# Tuning the band gap of SiGe (zinc blende) through the thickness of a hydrogen-capped film with (110) faces

The question was at which thickness of a hydrogen-capped film with (110) faces the band gap of SiGe (zinc blende) reached 2.411 eV, within 0.060 eV. We answered it with r2SCAN calculations in VASP 6.6.1. A prior relaxation with PBEsol supplied the crystal structures. The answer had to come from runs at 3.9, 5.9, 7.9 and 9.8 Å. Those were the only settings allowed.

The first run was at 5.9 Å. It gave 1.782 eV. The value lay below the target. One run could not tell us which way to move. At 3.9 Å, we got 2.434 eV. This lay within the tolerance of the target, so we stopped.